Calculations with r2SCAN+D3(BJ) in GPAW 26.7.0 were used to find the biaxial strain in the (0001) plane at which GeSn2Se6 (P-31m) has a minimum direct gap of 0.93 eV, within 0.02 eV. Only the settings -1.2, 0, +1.2 and +2.4 % can be computed.

The first run, at 0 %, gave 1.03 eV. Since one run alone gives no direction and the value was too high, a second run followed at +2.4 %. It yielded 0.70 eV. From the last two runs, a linear estimate puts the target at about +0.7 %. The run at the nearest setting, +1.2 %, yielded 0.93 eV. This meets the tolerance. In total, the search required three runs.